## Density of In3Pd8Sn (P-6m2) as a function of pressure

We search for the pressure that brings the density of In3Pd8Sn (P-6m2) to 10.866 g/cm³ within 0.040 g/cm³, using r2SCAN in VASP. The setup permits calculations at 0, 4, 8 and 12 GPa and at no other settings.

We start at 4 GPa and obtain 11.137 g/cm³. The current result is too high, and pressure raises the density. The search therefore tries 0 GPa next and obtains 10.861 g/cm³. The result lies within the tolerance, which ends the search after two runs.